This section follows a search for the biaxial strain in the (0001) plane that gives NaYAsBr (R3m) a static permittivity of 14.57, within 0.05, the static permittivity being calculated with LDA in the unnamed code. Only the settings -2, -1, 0, +1 and +2 % are open to calculation, which means that the value in question has to be located within this fixed set.

We begin at +2 %, where the calculation gives 14.97.

The search began at an end of the available settings, where the result proved too high. With every remaining option on the opposite side, the natural next step was +1 %, and it produced 14.58. The value is within the tolerance, so the search stops at this point.